For MgS (P6_3mc), the volume per atom depends on the biaxial strain in the (11-20) plane. The aim is to find the setting that gives 21.915 Å³ within a tolerance of 0.020 Å³, and PET-MAD-S 1.6+D3(BJ) calculations in UPET 0.3.1 are used for this. It is assumed that runs are possible at -2.25, -1.5, -0.75 and 0 % and at no other settings.

The search is begun at 0 %, where 22.352 Å³ is found. It is known that stretching a crystal usually gives it more volume. With the current value too high, the setting is therefore moved to −0.75 %, and 22.189 Å³ is obtained. A straight line through the last two runs reaches the target at about −2.01 %. The nearest available setting is −2.25 %, which gives 21.901 Å³. Since this lies within the tolerance, no further run is needed.